# Matching of a target effective hole mass within a set of crystals of four elements

Among 15 crystals of four elements, the one with an effective hole mass of 0.513 mₑ, within 0.090 mₑ, is sought. The effective hole mass is calculated for one candidate at a time with PBE in GPAW 26.7.0. Prior to these calculations, all structures had been relaxed with LDA. The following table lists the band gap of the candidates as determined in earlier calculations.

```
candidate	structure	band gap (eV)
Cs2RbTaS8	I-42m	0.9
NaTi2BiO6	P4mm	2.4
Li2TaNbO6	P4/mmm	1.7
SiGeSn2O8	Immm	1.8
NaLiNb2O6	R3	3.2
Mg2ZnCdO4	P3m1	1.0
Li2MoSnO6	R-3	2.4
TiSiN2O	Cc	2.5
AlGaSbAs	R3m	0.5
YGaBiN3	P3m1	0.5
NbAlPb2O6	P4/mmm	0.8
NaLiTa2O6	R3	3.5
NaAg2PS4	P-42c	1.5
Ga2In4As3P3	Cm	0.4
Ba2TaBiO6	Fm-3m	2.5
```

The choice of the next candidate was guided by earlier results for crystals of four elements, according to which the effective hole mass mostly rises with the band gap.

Starting with Ga2In4As3P3, a value of 0.090 mₑ is obtained. This result is too low, so a crystal with a larger band gap is taken next: Cs2RbTaS8, with a band gap of 0.9 eV. It gives 1.457 mₑ. This result is too high, so a crystal with a smaller band gap is taken next: AlGaSbAs, with a band gap of 0.5 eV. It gives 0.134 mₑ. As the value falls short of the target, a candidate with a larger band gap is chosen, namely NbAlPb2O6 (0.8 eV), which yields 0.433 mₑ. This is within the tolerance of the target, 0.513 mₑ, and this crystal is therefore identified as the one sought. The search ended after four runs.